**Screening of crystals of space group I-42m for a target formation energy**

The aim was to identify, among 14 crystals of space group I-42m, a crystal whose formation energy equals -3.20 eV/atom to within 0.10 eV/atom. Calculations at the PBEsol level were run with GPAW for one candidate at a time.

The table below gives the volume per atom of each candidate, as obtained in earlier calculations.

| candidate | volume per atom (Å³) |
|---|---|
| Cd4TeSeS2 | 27.571 |
| MgAg2SnSe4 | 26.743 |
| NaMg2AlSe4 | 26.154 |
| Zn2GaCuS4 | 18.899 |
| TiCu2HgS4 | 19.760 |
| BaCaHf2O6 | 13.630 |
| GaCd2AuS4 | 22.808 |
| HfTi3O8 | 10.071 |
| In4GeBi2Te | 34.763 |
| In4AsP3 | 25.935 |
| SrHf2PbO6 | 13.686 |
| Al4SbAs3 | 24.386 |
| Zr2HfSiO8 | 10.546 |
| AlCd2AuTe4 | 31.584 |

Since, for crystals of space group I-42m, a larger volume per atom has mostly been accompanied by a higher formation energy in earlier results, candidates are chosen with this in view. In4AsP3 was calculated first, yielding a formation energy of -0.22 eV/atom. The value exceeds the target. Accordingly, HfTi3O8, whose volume per atom is smaller at 10.071 Å³, was calculated next and yielded -3.14 eV/atom. This crystal meets the tolerance and is recorded as the result of the search, which required two runs.